Locating a crystal of required volume per atom among crystals that contain molybdenum

The task is to find, among 12 crystals that contain molybdenum, one with a volume per atom of 15.9 Å³ ± 0.2 Å³. The candidates are calculated one after another with SOGGA11 in VASP. The search is guided by the mean atomic mass, which is known for all candidates:

| candidate | mean atomic mass (u) |
|---|---|
| TaMo7 (P4/mmm) | 107 |
| Mo3P2 (P4/mbm) | 70 |
| VAl2Mo5 (P-4m2) | 73 |
| Al2RuMo5 (P-4m2) | 79 |
| V3MoN4 (P-6m2) | 38 |
| Ti3MoN4 (P-6m2) | 37 |
| Al2Mo3 (P4/mbm) | 68 |
| W3MoN4 (P-6m2) | 88 |
| Al2WMo5 (P-4m2) | 90 |
| Ta3MoN4 (P-6m2) | 87 |
| Ga2Mo3 (P4/mbm) | 85 |
| VMo7 (P4/mmm) | 90 |

Among crystals that contain molybdenum, earlier results show a common trend: the higher the mean atomic mass, the larger the volume per atom, in most cases. This trend directs the search.

We start with V3MoN4, which gives 9.0 Å³.

Since the value falls short of the target, we turn to a crystal with a higher mean atomic mass, Al2WMo5 (90 u). Its result is 15.2 Å³.

This is too low, so a crystal with a higher mean atomic mass is taken next: TaMo7, with 107 u. It gives 15.9 Å³.

This crystal is the one sought, and the search ends.